**Identification of a crystal with a given density of states near the Fermi level among crystals that contain ruthenium**

The question addressed was which of 11 crystals that contain ruthenium attains a density of states near the Fermi level of 0.314 states/eV per atom, within 0.050 states/eV per atom. The density of states near the Fermi level was calculated successively for single candidates, using vdW-DF with SIESTA. Prior to these calculations, the structures were relaxed with PBEsol. The following table lists the candidates together with their known mean atomic mass.

\begin{tabular}{lr}
\hline
candidate & mean atomic mass (u) \\
\hline
PtRu2 (P-62m) & 132 \\
RuOsB4 (Pmm2) & 56 \\
CoRu (CsCl type) & 80 \\
Mg3RuC4 (Immm) & 28 \\
CoRu2 (P-62m) & 87 \\
AlCoCuRu (P4mm) & 63 \\
Li3RuC4 (Immm) & 21 \\
CoNi2PtRu4 (P4/mmm) & 97 \\
CoRu (R-3m) & 80 \\
CoNiRu (P2\_1/m) & 73 \\
Ga3RuC4 (Immm) & 45 \\
\hline
\end{tabular}

Among crystals that contain ruthenium, a higher mean atomic mass has mostly been found together with a higher density of states near the Fermi level in earlier results. The choice of the next candidate is guided by this.

1. For CoRu (R-3m), calculated first, the result was 1.379 states/eV per atom.
2. A result above the target was obtained, so Li3RuC4 was selected, having a lower mean atomic mass of 21 u. The calculation gave 0.299 states/eV per atom.

The target of 0.314 states/eV per atom is thus met within the tolerance, and the search is concluded after two runs.